## Setting the density of BaNaTiBiO6 (F-43m) by varying the strain along [001] under uniaxial stress

Using PBE in VASP 6.6.1, we search for the strain along [001] under uniaxial stress at which the density of BaNaTiBiO6 (F-43m) equals 6.16 g/cm³, give or take 0.01 g/cm³. Calculations are available only at -2, -1, 0, +1 and +2 %, so the answer has to be one of these settings.

At 0 %, the starting point, the result is 6.19 g/cm³. +1 % is the next choice: the value is too high, and stretching a crystal usually lowers its density. It yields 6.16 g/cm³. We have thus reached 6.16 g/cm³ within the tolerance, and the search finishes here.